The aim is a volume per atom of 13.89 Å³ for NiPtSi2 (Pmc2_1), within 0.02 Å³, by changing the strain along [010] under uniaxial stress. Each setting was calculated with CHGNet 0.3.0, using the chgnet package. Since the calculations can only be done at 0, +1.2, +2.4 and +3.6 %, the question really comes down to which of these settings gets closest.

At 0 %, the starting point, the result is 13.74 Å³. The current result is too low, and stretching a crystal usually gives it more volume. Putting those two together, the next setting to try was +2.4 %. It gave 13.85 Å³. A linear estimate from the last two runs suggests +3.3 %. I ran the nearest available setting, +3.6 %, and got 13.95 Å³. No setting hits the target. The results for +2.4 % and +3.6 %, which are neighbours in the range, bracket 13.89 Å³, but neither is within the tolerance. The closer of the two is +2.4 %, at 13.85 Å³. A straight line between them reaches 13.89 Å³ at about +2.9 %.